Calculations with HSE06@PBE in GPAW 26.7.0 serve to find the biaxial strain in the (0001) plane at which the band gap of Mo2Se3S (P-6m2) equals 0.876 eV within 0.004 eV. All structures used here had previously been relaxed with PBE+D3(BJ). No settings other than -1.5, -0.75, 0, +0.75 and +1.5 % were accessible to the calculations.

The first run, at 0 %, gives 0.830 eV. The value falls short of the target, and the way to go is not yet known. A run at -1.5 % gives 0.878 eV. This is close enough to the target, and two runs suffice. An interpolation between the runs places exactly 0.876 eV at about -1.438 %.